### Choosing the pressure that gives KCdCO3F (P-6m2) a target volume per atom

Here is a search problem. For KCdCO3F (P-6m2), at which pressure does the volume per atom come to 13.4 Å³ within 0.1 Å³? The runs use PBEsol in VASP 6.6.1. Keep in mind that results can be obtained for 0, 1.5, 3 and 6 GPa only, so those are the settings we can check.

Run one is at 6 GPa and yields 13.0 Å³.

With the result too low, we use a piece of physics: pressure lowers the volume per atom. That puts the next setting at 3 GPa, and the calculation gives 13.4 Å³.

That is close enough to the target of 13.4 Å³, and we can stop.